The aim is to find, among 12 crystals of space group Cmmm, one with a volume per atom of 19.345 Å³, to within 0.400 Å³. Candidates are calculated one after another with PBEsol, using SIESTA 5.4.2.

Each candidate's mean atomic mass is known beforehand:

| candidate | mean atomic mass (u) |
|---|---|
| HfSi3O8 | 32.56 |
| HfSnS4 | 70.91 |
| HfSi | 103.29 |
| Co2RhRu | 80.46 |
| MoSO | 48.00 |
| Al4Ni3Pt | 59.89 |
| NbSbO4 | 46.44 |
| WMoSi4 | 65.36 |
| LiAu2 | 133.63 |
| PtSO | 81.05 |
| YNiPb3 | 153.84 |
| VGaSe4 | 72.76 |

In previous results for crystals of space group Cmmm, the volume per atom is mostly larger when the mean atomic mass is higher. That trend guides which candidate to try.

The search begins with WMoSi4, whose volume per atom is 13.374 Å³. The result is too low. We move to a crystal with a higher mean atomic mass, LiAu2 (133.63 u), which gives 17.016 Å³. The value falls short, so the next choice is YNiPb3, with a higher mean atomic mass of 153.84 u. It comes out at 25.417 Å³. Summary after three runs: the wanted crystal should have a mean atomic mass somewhere between 133.63 u and 153.84 u, going by the results and the rule behind the search. The untried candidates all lie outside this range, so the search ends here. The closest value obtained was 17.016 Å³, for LiAu2.